To find the strain along [0001] under uniaxial stress at which Ga2CS (R3m) has a transverse strain of 0.252 % (within 0.020 %), calculations were run with PBE using ABINIT. Calculations exist at -2, -1, +1 and +2 %. Settings in between were not run.

Starting at -1 %, the calculation gives 0.118 %. The current value is too low, and a crystal that is stretched in one direction usually shrinks across it. The search therefore moves to -2 %, which gives 0.252 %. Since this falls within the tolerance, the search is complete.